Search among 10 crystals of space group Pm for an effective electron mass of 0.78 mₑ, tolerance 0.02 mₑ. Method: PBEsol in SIESTA, one candidate per run.

Earlier runs already give the band gap for all candidates. See the table.

```
candidate   band gap (eV)
MgZn2CdO4            0.82
SiGeSn4N8            0.91
Ag2SeC2SN2           2.19
RbNaH2O2             2.55
Ca2Br3Cl             4.43
ScAlGa2N4            2.77
NbV3O10              1.32
MgZn2CdTe4           1.26
GaAl3N4              3.63
MgZnO2               1.71
```

Earlier results for crystals of space group Pm show that a larger band gap mostly goes with a larger effective electron mass. This guides the choice.

First candidate: Ag2SeC2SN2. Its effective electron mass is 0.51 mₑ.

Too low. We choose ScAlGa2N4, with a larger band gap of 2.77 eV. It gives 0.27 mₑ.

ScAlGa2N4 breaks the rule of thumb. Its result is further from the target, so the band gap alone is not enough. The search continues. Since the result is below the target, we look for a larger band gap. Ca2Br3Cl, at 4.43 eV, gives 0.78 mₑ.

This is the crystal that was looked for. The search ends after three runs.